The candidates are 12 crystals of space group P3m1, and the target is a mean nearest-neighbour distance of 2.3679 Å, within 0.0300 Å. Calculations with PBEsol in Quantum ESPRESSO treat them one at a time.

Each candidate comes with a known mean atomic mass, listed here.

```
candidate   mean atomic mass (u)
ZnHgS2                     82.52
Ga6AsP5                    54.01
AlInSbAs                   84.62
Al2InB3N6                  23.77
Ga4AsN3                    49.48
Ga3AsN2                    52.02
ZnPbSe2                   107.63
Mg3ZnSe4                   56.77
NiIrRu2                   113.26
ScAlIn2As4                 75.16
InCuTe2                   108.39
TiHgCO                     69.12
```

For crystals of space group P3m1, earlier results link a higher mean atomic mass with a larger mean nearest-neighbour distance in most cases, which indicates where to look next. Calculation starts with ScAlIn2As4, whose mean nearest-neighbour distance comes out at 2.5623 Å. The value is too high, which points to a lower mean atomic mass. The next candidate, Mg3ZnSe4 at 56.77 u, gives 2.5160 Å. The next candidate, Ga4AsN3, has a lower mean atomic mass of 49.48 u, chosen because the last result was too high. Its result is 2.0110 Å. Joining the last two points by a straight line gives about 54.63 u as the mean atomic mass for the target. Among those left, Ga6AsP5 at 54.01 u is nearest, with a result of 2.3649 Å. This is the crystal that matches 2.3679 Å, found after four runs.